Which biaxial strain in the (0001) plane gives In7Ni4Sb (R3m) a density of 8.011 g/cm³, within 0.005 g/cm³? Calculations with CHGNet 0.3.0 in the chgnet package settle this. We can run the calculations only at -1.2, 0, +1.2 and +2.4 %.

Starting at 0 %, we obtain 8.041 g/cm³. With the value too high, we turn to +1.2 %, because stretching a crystal usually lowers its density. This run gives 8.012 g/cm³. With this result inside the tolerance, the search is complete.